Setting the volume per atom of Si3GeO8 (C2/m) by biaxial strain in the (010) plane

The volume per atom of Si3GeO8 (C2/m) depends on the biaxial strain in the (010) plane. Target: 8.355 Å³, tolerance 0.020 Å³. Each run is a PET-MAD-S 1.6 calculation in UPET 0.3.1. Results can be obtained only for -1, 0, +1 and +2 %.

Start at 0 %. Result: 8.158 Å³.

The value so far is too low. Since stretching a crystal usually gives it more volume, the next setting is +2 %. It gives 8.403 Å³.

The target lies between the results at 0 % and +2 %. Next is +1 %, between them. It gives 8.279 Å³.

No setting meets the tolerance. The target 8.355 Å³ lies between the results for +1 % and +2 %, two neighbouring settings. Neither is close enough. The nearest is +2 %, with 8.403 Å³. A straight line between the two results reaches the target at about +1.6 %.

Table of all runs, in the order performed:

| strain (%) | volume per atom (Å³) |
|---|---|
| 0 | 8.158 |
| 2 | 8.403 |
| 1 | 8.279 |